# The volume per atom of SiC (wurtzite) as a function of strain along [11-20] under uniaxial stress

Calculations with PBEsol, run in GPAW, are used to locate the strain along [11-20] under uniaxial stress at which the volume per atom of SiC (wurtzite) comes to 10.375 Å³, with a tolerance of 0.007 Å³. Calculations are available at -1.5, -1, -0.5 and 0 % and at no other settings.

The first run, at 0 %, gives 10.396 Å³. So far the result is too high. It is known that stretching a crystal usually gives it more volume, and this points the search toward -0.5 %. The value there is 10.359 Å³. Although the results for the neighbouring settings -0.5 % and 0 % enclose the target of 10.375 Å³, both remain outside the tolerance. The best of them is -0.5 %, which gives 10.359 Å³. By linear interpolation the target would be reached at about -0.28 %.